### The estimated Vickers hardness of crystals of four elements and the search for a wanted value

Which of 10 crystals of four elements has an estimated Vickers hardness of 4.8 GPa, within 0.1 GPa? Calculations with GFN1-xTB in tblite 0.8.0 answer this, one candidate at a time. The table below gives the mean nearest-neighbour distance of every candidate, taken from earlier calculations.

<table>
<tr><th>candidate</th><th>mean nearest-neighbour distance (Å)</th></tr>
<tr><td>AlGa5As4P2 (P1)</td><td>2.429</td></tr>
<tr><td>SiGe7Sn2C10 (C2)</td><td>1.973</td></tr>
<tr><td>In5AsP3N (Imm2)</td><td>2.496</td></tr>
<tr><td>Al7Ga2As6P3 (Cm)</td><td>2.400</td></tr>
<tr><td>Al7As2P3N2 (Imm2)</td><td>2.252</td></tr>
<tr><td>AlGa2In2P5 (R3m)</td><td>2.434</td></tr>
<tr><td>Al2Ga2SbAs3 (Pm)</td><td>2.454</td></tr>
<tr><td>AlGa7As6P2 (R3)</td><td>2.423</td></tr>
<tr><td>Si5Ge4SnC2 (Cm)</td><td>2.156</td></tr>
<tr><td>Al3GaInP5 (R3m)</td><td>2.421</td></tr>
</table>

Earlier results for crystals of four elements show that those with a larger mean nearest-neighbour distance mostly have a lower estimated Vickers hardness. This guides the choice among the candidates.

1. The first candidate is Al7Ga2As6P3, whose estimated Vickers hardness comes out as 4.6 GPa.
2. The value is below the target, and the next candidate is therefore Al7As2P3N2, whose mean nearest-neighbour distance of 2.252 Å is smaller. Its result is 4.8 GPa.

With this value inside the tolerance, the crystal in question has been found.